### Share of In replaced by Ga and the lattice parameter a of InAs (rock salt)

For InAs (rock salt), we look for the share of In replaced by Ga at which the lattice parameter a equals 5.6284 Å within a tolerance of 0.0200 Å. The answer is found by running MS-B86bl calculations in VASP 6.6.1 at several settings. Because runs are possible only at 0, 25, 50, 75 and 100 %, any setting outside this list lies beyond what the data set can address.

The initial run is made at 50 % and gives 5.5365 Å.

The result is too low, but one run cannot show which way the setting should change, so the next calculation is done at 75 %. It gives 5.4570 Å.

According to a linear estimate based on the last two runs, the target is reached at about 21 %. The nearest available setting is 25 %, where the result is 5.6201 Å.

This meets the target of 5.6284 Å within the tolerance, and the search stopped after three runs in total.